**Finding the share of Se replaced by Te at which Ge2SeS (Pmn2_1) reaches a target lattice parameter c**

Using rev-vdW-DF2 in Quantum ESPRESSO, we search for the share of Se replaced by Te at which the lattice parameter c of Ge2SeS (Pmn2_1) equals 4.402 Å within 0.010 Å. You can only run the calculation at the following settings: 0, 25, 50, 75 and 100 %.

Starting at 100 %, we obtain 4.540 Å. Our first run sat at the end of the range of settings, and its value came out too high. Only settings on one side remain, so we try 50 % next, which gives 4.463 Å.

A straight line through the last two runs reaches the target at about 10 %. The nearest available setting is 0 %, which gives 4.330 Å. From a straight line through the last two points, the target should lie near 27 %. The closest setting we can use is 25 %, and there the result is 4.402 Å. We are within the tolerance now, so the search stops here after four runs.

All runs so far are summarised below, listed in the order in which they were made.

```
share replaced (%)  c (Å)
100                 4.540
50                  4.463
0                   4.330
25                  4.402
```